We are given 14 crystals of three elements. We look for one whose effective hole mass equals 0.593 mₑ to within 0.090 mₑ. Each candidate is calculated separately with SCAN in VASP 6.6.1. The crystal structures were relaxed beforehand with PBE. We already know the band gap for every candidate from earlier calculations. They are collected in the following table.

| candidate | structure | band gap (eV) |
|---|---|---|
| MgZnTe2 | P-4m2 | 1.858 |
| ZrSnO4 | Pc | 3.351 |
| TiSiO4 | Cmmm | 1.500 |
| LuTaO4 | C2/c | 4.468 |
| Al5Sb4P | R3m | 0.497 |
| SiGeO4 | I4_1md | 3.295 |
| HfTiS4 | Pc | 0.604 |
| ZnPbS2 | P3m1 | 1.058 |
| Si2N2O | Cmc2_1 | 5.376 |
| LiZnN | P-43m | 1.079 |
| Ag2SeBr6 | Fm-3m | 1.369 |
| Si4SnC5 | R3m | 0.689 |
| ZnSnN2 | Pna2_1 | 0.333 |
| LuNbO4 | P-4m2 | 2.161 |

Earlier results for crystals of three elements show a trend. Those with a larger band gap mostly have a larger effective hole mass. We use this to guide the choice.

The first candidate is LuNbO4. Its effective hole mass comes out as 1.490 mₑ. The result exceeds the target. The next candidate should have a smaller band gap. We take Al5Sb4P, whose band gap is 0.497 eV, and obtain 0.206 mₑ. A linear estimate from the last two results suggests a band gap of about 0.999 eV. Among those left, ZnPbS2 is nearest, at 1.058 eV. Its result is 0.607 mₑ. This lies within the tolerance. The search therefore stops at this crystal.